For LaTiNO2 (I2_12_12_1), we look for the biaxial strain in the (001) plane at which the mean nearest-neighbour distance comes to 2.116 Å within 0.002 Å. All runs use r2SCAN and are done in VASP. Runs can be done at 0, +1, +2 and +3 %, but not at any setting in between or beyond.

Our starting point is 0 %, which gives 2.079 Å. Physics helps here: stretching a crystal usually moves its atoms apart. As the current value is too low, we move to +2 %. The result is 2.104 Å. From a straight line through the two latest results, the target should be reached at about +3.0 %. Running at +3 %, the nearest option, gives 2.117 Å. This lies within the tolerance, and we stop here after three runs.